Worked exercise: setting the volume per atom of SrTe (rock salt) through the pressure

We wanted to find the pressure at which the volume per atom of SrTe (rock salt) came to 33.45 Å³, within 0.10 Å³, and answered this with LDA calculations in SIESTA 5.4.2. Only 0, 1, 2 and 4 GPa were open to calculation, so the answer had to be chosen from among these values.

A first run was made at 0 GPa. It gave 34.91 Å³. The result so far was too high. Since pressure lowers the volume per atom, the next run used 1 GPa, which gave 34.12 Å³. Drawing a straight line through the last two results, we estimated the target at about 1.8 GPa. We ran at 2 GPa, the nearest available setting, and obtained 33.42 Å³. This was within the tolerance of the target, and the search ended after three runs.

The table below lists every run described above, in the order in which it was carried out.

| pressure (GPa) | volume per atom (Å³) |
|---|---|
| 0 | 34.91 |
| 1 | 34.12 |
| 2 | 33.42 |